# Progress report: searching crystals of space group Pmc2_1 for a given formation energy

My aim is a crystal among 8 crystals of space group Pmc2_1 with a formation energy of -1.8170 eV/atom, give or take 0.0600 eV/atom. I run PBE calculations in SIESTA for one candidate after another.

The mean atomic mass of each candidate is already known and is listed below.

```
candidate,mean atomic mass (u)
ScNbSi2,48.51
PdIrGe2,110.97
YTiCoNi,63.60
ZrSiO4,30.55
Mg2AgBiO4,53.68
Ti2NiPdSi2,52.84
ZrHfSi2,81.47
HfTiB2,61.99
```

I used a trend from earlier results for crystals of space group Pmc2_1. Those with a higher mean atomic mass mostly also have a higher formation energy.

I started with YTiCoNi. Its formation energy comes out as -0.1803 eV/atom.

Since the result is too high, I moved to ZrSiO4, whose mean atomic mass is lower at 30.55 u. The result is -3.0071 eV/atom.

Drawing a straight line through the two latest results suggests a mean atomic mass of roughly 44.46 u. The closest remaining crystal is ScNbSi2, at 48.51 u, which yields -0.7433 eV/atom.

The search ends here without a match. Going by my results and the rule that guided the search, the wanted crystal should have a mean atomic mass from 30.55 u to 48.51 u. None of the untried candidates lies in that interval. The nearest I came was -0.7433 eV/atom, for ScNbSi2.